The aim is to find which of 16 crystals that contain tantalum has a density of states near the Fermi level of 1.221 states/eV per atom, within 0.040 states/eV per atom. The density of states near the Fermi level is calculated for one candidate at a time with PBEsol in VASP. The table below lists the mean nearest-neighbour distance of every candidate, taken from earlier calculations.

| candidate | mean nearest-neighbour distance (Å) |
|---|---|
| TaRh6W (P4/mmm) | 2.690 |
| TaCo2Mo (Pmmm) | 2.603 |
| HfTiTa2Si4 (R3m) | 2.550 |
| TiTaCo2Ru2 (Imm2) | 2.524 |
| TaPd (P4/mmm) | 2.783 |
| ZrTaRuN3 (P-6) | 2.112 |
| TiTaAl3Co (Amm2) | 2.666 |
| Ta3Ni (Cu3Au type) | 2.829 |
| TaVMo2P4 (Pmm2) | 2.427 |
| TaW3C2N2 (Pmm2) | 2.183 |
| Ta4Nb2N3 (Cm) | 2.139 |
| Zr3TaSi3Ge (Pmm2) | 2.670 |
| Ta2Rh (I4/mcm) | 2.646 |
| NaLaTa2O6 (Fm-3m) | 2.161 |
| Ta2Nb4C3 (C2/m) | 2.178 |
| Ta2Nb3N5 (R-3m) | 2.180 |

The next candidate was chosen using a trend from earlier results for crystals that contain tantalum: a larger mean nearest-neighbour distance mostly goes with a higher density of states near the Fermi level.

1. We start with TaVMo2P4, which gives a density of states near the Fermi level of 0.437 states/eV per atom.
2. Too low, so a crystal with a larger mean nearest-neighbour distance is tried: Ta3Ni, at 2.829 Å, which gives 1.184 states/eV per atom.

The search stopped here, since this crystal gives the required value within the tolerance.